Which pressure gives SnPbTeSe (P4/mmm) a lattice parameter a of 4.328 Å within 0.005 Å? Runs with PBEsol in VASP answer this. The available settings are limited to 0, 1, 2, 3 and 4 GPa.

Run 1 at 4 GPa: 4.303 Å. The result is too low, and pressure usually shortens the lattice parameters. The search therefore continues with 3 GPa, giving 4.326 Å. The search is complete after two runs, as this result lies within tolerance.